**Crystals that contain aluminium: screening for a target minimum direct gap**

Among 11 crystals that contain aluminium, a crystal with a minimum direct gap of 4.6 eV is sought, within a tolerance of 0.1 eV. Each candidate is calculated in turn, with SCAN in GPAW. All calculations start from geometries relaxed with LDA. For all candidates, the mean atomic mass is available in advance. The values are as follows.

```json
[
  {"candidate": "YScAlN3 (P3m1)", "mean atomic mass (u)": 33.8},
  {"candidate": "ScAlGa2S6 (R3)", "mean atomic mass (u)": 40.4},
  {"candidate": "Al5GaN6 (R3)", "mean atomic mass (u)": 24.1},
  {"candidate": "AlIn7As2P6 (Pm)", "mean atomic mass (u)": 72.9},
  {"candidate": "GaAlP2 (P3m1)", "mean atomic mass (u)": 39.7},
  {"candidate": "AlGa4In3As8 (R3m)", "mean atomic mass (u)": 78.1},
  {"candidate": "ScAlGa2Se6 (R3)", "mean atomic mass (u)": 68.5},
  {"candidate": "LuAl2BiO6 (P4/mmm)", "mean atomic mass (u)": 53.4},
  {"candidate": "ScAlCu2O4 (P-3m1)", "mean atomic mass (u)": 32.9},
  {"candidate": "AlGa2P3 (Cc)", "mean atomic mass (u)": 43.2},
  {"candidate": "Al3AsP2 (P3m1)", "mean atomic mass (u)": 36.3}
]
```

The choice is guided by a trend seen in earlier results for crystals that contain aluminium: where the mean atomic mass is higher, the minimum direct gap is mostly smaller.

The search began with AlIn7As2P6. Its minimum direct gap came out as 1.1 eV. The value lies below the target. The next calculation was for ScAlCu2O4, which has a lower mean atomic mass (32.9 u), and the result was 2.4 eV. Too low. Following the rule of thumb, Al5GaN6 was chosen next for its lower mean atomic mass of 24.1 u, and it gave 4.6 eV. The result matches the target of 4.6 eV, so this is the crystal that was looked for. The search took three runs.